This page records a search among 10 crystals that contain barium for a band gap of 3.105 eV, with a tolerance of 0.100 eV. Each candidate is calculated in turn with PBEsol in FLEUR. Before these calculations, all structures had been relaxed using r2SCAN. We already have the mean atomic mass for all the candidates. It is given in the table below.

| candidate | structure | mean atomic mass (u) |
|---|---|---|
| BaSrZrSnO6 | F-43m | 53.1 |
| BaZn2As2 | I4/mmm | 83.6 |
| BaNi2As2 | I4/mmm | 80.9 |
| Ba6Na2PN | P-3m1 | 91.5 |
| BaZrO3 | cubic perovskite | 55.3 |
| Ba2TaAlO6 | Fm-3m | 57.9 |
| BaSr2O3 | Cmcm | 60.1 |
| BaCu2Se2 | I4/mmm | 84.5 |
| Ba2LaNbO6 | C2/m | 60.2 |
| Ba2NCl | R-3m | 81.0 |

For crystals that contain barium, previous results suggest that the band gap is usually smaller when the mean atomic mass is higher. This steers the search.

The search begins with BaSr2O3, giving 2.690 eV.

The result is too low. Choosing a lower mean atomic mass, we take BaZrO3, whose mean atomic mass is 55.3 u, and get 3.130 eV.

This is the crystal in question, found after two runs.